We search 11 crystals that contain calcium for a band gap of 3.551 eV within 0.200 eV, running SCAN in VASP on one candidate after another. A prior PBEsol relaxation fixes the structures used here.

The following table gives the mean atomic mass of every candidate.

```
candidate    structure  mean atomic mass (u)
Ca2ZrTiO6         P4mm                 31.52
CaZrAl2O6          R32                 28.13
CaSO4             Cmcm                 22.69
CaTa4Sn3O14       R-3m                 61.09
BaCaNb2O6       P4/mmm                 45.92
SrCaPb2O6        I-42m                 63.81
CaSn              Cmcm                 79.39
SrCaRu2O6         Amm2                 42.58
SrCaTiPbO6         I-4                 47.88
Ca2LaNbO6         Pmm2                 40.80
Ca2Hf2SiCl5       Immm                 64.25
```

The choice draws on earlier results for crystals that contain calcium: where the mean atomic mass is higher, the band gap is mostly smaller.

1. The first calculation, for SrCaPb2O6, returns a band gap of 0.447 eV.
2. That is too low, so the next candidate has a lower mean atomic mass: Ca2LaNbO6, at 40.80 u. It gives 2.631 eV.
3. The straight line through the two latest results hits the target near a mean atomic mass of 31.11 u. Ca2ZrTiO6, at 31.52 u, is the nearest remaining choice and returns 3.491 eV.

This crystal fits the target of 3.551 eV, and the search stops here.